Finding the share of Y replaced by Hf that gives YB2 (P6/mmm) the wanted lattice parameter a

We want to find the share of Y replaced by Hf at which YB2 (P6/mmm) has a lattice parameter a of 3.18 Å, within 0.01 Å. The runs are done with PBEsol in the unnamed code. Keep in mind that calculations are available only at 0, 33.3, 66.7 and 100 %, so the answer has to be one of these settings.

At 100 %, the first calculation yields 3.13 Å. A value that is too low at an extreme setting leaves only one direction open. Accordingly, 66.7 % was examined next, and it gave 3.18 Å. This meets the target of 3.18 Å within the tolerance, so no further runs are needed.